Using PBE+D3(BJ) in SIESTA 5.4.2, I calculated the elastic constant C44 for one candidate at a time, to find which of 12 crystals of three elements reaches 20.64 GPa within 3.00 GPa. The following table gives the volume per atom of the candidates, taken from earlier calculations.

```
candidate  structure  volume per atom (Å³)
Li2CuBr3       P-3m1                 19.47
Mg3Ag2S4       P-43m                 22.34
Cs2CdCl4      I4/mmm                 33.64
SiSnC2        P6_3mc                 13.29
ZnSiN2          R-3m                  8.62
Mg3Ag2Se4      P-43m                 25.59
MgSiN2           R3m                 10.92
Ga2TeSe        P-3m1                 27.77
InCuO2          R-3m                 14.15
CaZn3O4        P-43m                 13.21
Cs2CdF4       I4/mmm                 21.39
ZnCdSe2         P3m1                 25.97
```

Among crystals of three elements, a larger volume per atom has mostly gone together with a lower elastic constant C44 in earlier results, and this guided the search.

1. I began with MgSiN2, whose elastic constant C44 came out as 45.96 GPa.
2. To bring the value down, the next crystal needed a larger volume per atom. I took Li2CuBr3, with 19.47 Å³, and the result was 18.57 GPa.

That result identifies the crystal I was looking for, and no further candidates were examined.